Calculations with PBEsol in GPAW determine at which pressure the band gap of BaTi2PbO6 (Amm2) reaches 1.935 eV, to within 0.020 eV. Calculations are available only at 0, 3, 6 and 9 GPa.

A first calculation at 0 GPa returns 2.241 eV.

An extreme setting was tried first and returned a value above the target. The search continues on the one side left, with 3 GPa, which gives 2.107 eV.

Drawing a straight line through the last two points puts the target near 6.9 GPa. At 6 GPa, the nearest available setting, the value is 2.007 eV.

A straight line through the two latest results meets the target near 8.2 GPa, so the next run uses 9 GPa and gives 1.923 eV.

The value falls within the tolerance, and no further runs are needed.